Matching a required lattice parameter a of MoSi2 (I4/mmm) through the pressure

Using PBE in CP2K, we searched for the pressure at which the lattice parameter a of MoSi2 (I4/mmm) came to 3.1764 Å, within 0.0030 Å. We were able to run the calculations at 0, 4, 8 and 12 GPa and at no other settings.

The search began at 4 GPa, with a result of 3.1964 Å.

At this point the value was too high. From physics, pressure usually shortens the lattice parameters. Following this, 12 GPa was run next and gave 3.1582 Å.

A straight line through the last two runs reached the target at about 8.2 GPa. The nearest available setting was 8 GPa, which gave 3.1766 Å.

The result was within the tolerance, and the search ended here after three runs.